This search asks which of 9 crystals of space group P-4m2 has an effective electron mass of 0.19 mₑ, within 0.01 mₑ. We calculate the effective electron mass with PBE+D3(BJ) in VASP 6.6.1, one candidate at a time. From earlier calculations, the band gap of every candidate is known:

```
candidate   band gap (eV)
MgZn2PbTe4           0.77
SiGeS4               1.41
MgHgBr4              2.00
MgZn2CdTe4           1.25
GaInP2               0.95
ZnCdTe2              0.88
CdHgCl4              1.89
MgHgCl4              2.41
MgHgI4               1.75
```

This trend holds for crystals of space group P-4m2 in earlier results: as the band gap gets larger, the effective electron mass mostly gets larger. It guides which candidate comes next.

For MgHgCl4, the first candidate, the calculation yields 0.57 mₑ.

Since the value is too high, we move to a smaller band gap and calculate GaInP2 (0.95 eV), which yields 0.08 mₑ.

A straight line through the last two results puts the target at a band gap of about 1.28 eV. Among the remaining candidates, MgZn2CdTe4 comes nearest (1.25 eV), and it gives 0.10 mₑ.

Since the value is too low, we move to a larger band gap and calculate SiGeS4 (1.41 eV), which yields 0.42 mₑ.

The search ends without a match. The results so far and the rule that guides the search indicate that the wanted crystal should have a band gap between 1.25 eV and 1.41 eV, but no untried candidate falls in that range. The closest result is that of MgZn2CdTe4, at 0.10 mₑ.